Tuning the lattice parameter a of KYGa2Sb2 (Pmm2) through the pressure

The aim here is to find the pressure at which KYGa2Sb2 (Pmm2) has a lattice parameter a of 3.9923 Å, to within 0.0100 Å, using PBE in VASP. The calculations are limited to a fixed set of settings, namely 0, 1.5, 3 and 4.5 GPa.

A first calculation at 0 GPa yields 4.1531 Å.

It is well established that pressure usually shortens the lattice parameters. With the current value too high, the sensible next choice is 1.5 GPa, and it yields 4.0549 Å.

From a linear estimate based on the last two runs, the target lies at about 2.5 GPa. Running at 3 GPa, the nearest available setting, yields 3.9855 Å.

This is close enough to the target of 3.9923 Å, within the tolerance, and the search ends after three runs.